Among 12 arsenic-doped crystals, I searched for one with a substitution energy of 1.085 eV, to within 0.070 eV, calculating candidates one by one with rev-vdW-DF2 in VASP.

I list the change in volume per atom of each candidate here, as known from earlier calculations.

| candidate | crystal structure | defect | change in volume (%) |
|---|---|---|---|
| NbVSe2S2 | P3m1 | As-doped, cell of 24 atoms | -0.925 |
| Sn2SeS3 | P3m1 | As-doped, cell of 36 atoms | -0.405 |
| ZrPtSe2S2 | P3m1 | As-doped, cell of 24 atoms | -2.014 |
| WSeS | P-3m1 | As-doped, cell of 24 atoms | -0.772 |
| PtSn2Se5S | P3m1 | As-doped, cell of 36 atoms | -0.406 |
| WMoTe2SeS | P3m1 | As-doped, cell of 24 atoms | -1.131 |
| WMo3S8 | Pmm2 | As-doped, cell of 24 atoms | -0.169 |
| ReW2MoSe8 | Pmm2 | As-doped, cell of 24 atoms | -1.810 |
| WMoSe2S2 | P3m1 | As-doped, cell of 24 atoms | -0.841 |
| GeSb2Te4 | R3m | As-doped, cell of 28 atoms | -2.102 |
| TaWSeS3 | P3m1 | As-doped, cell of 24 atoms | -0.135 |
| TaWS4 | P-6m2 | As-doped, cell of 24 atoms | 0.712 |

For arsenic-doped crystals, earlier results suggest that the substitution energy is mostly higher when the change in volume per atom is larger. I pick the next candidate with this in mind. For As-doped Sn2SeS3, the first candidate, I get 1.969 eV. Too high, so I move to a smaller change in volume per atom and pick As-doped WMoTe2SeS (-1.131 %). The result is 1.324 eV. That is too high, so I take a crystal with a smaller change in volume per atom: As-doped ReW2MoSe8, with -1.810 %. It gives 1.102 eV. This crystal meets the target within the tolerance, and I stopped after three runs.